Using GPAW with PBE, we search for the biaxial strain in the (010) plane that brings the mean nearest-neighbour distance of Ge2SiN4 (P2_1/m) to 1.7755 Å within 0.0010 Å. Calculations are available only at -2.4, -1.6, -0.8 and 0 %.

Starting at 0 % gives 1.7948 Å.
The result so far is too high. Given that stretching a crystal usually moves its atoms apart, −1.6 % is run next and yields 1.7823 Å.
The linear estimate is about −2.47 %. Its nearest available setting, −2.4 %, returns 1.7752 Å.
This is within tolerance, and the search ends.